At which biaxial strain in the (001) plane does the strain normal to the plane of InBSb2 (P-4m2) reach 1.483 %, within 0.200 %? Calculations with PBE in the unnamed plane-wave code answer this. We can run at -2, -1, +1 and +2 % and at no other setting.

The first run, at +1 %, gives -0.828 %. Because a crystal that is stretched in a plane usually gets thinner across it, a result that is too low points to -1 %. That run gives 0.794 %.

From a straight line through the last two runs, the estimate is -1.8 %. The run at -2 %, nearest to it, gives 1.620 %. The result is within tolerance, which ends the search after three runs.

In order of execution, the runs were as follows.

| strain (%) | normal strain (%) |
|---|---|
| 1 | -0.828 |
| -1 | 0.794 |
| -2 | 1.620 |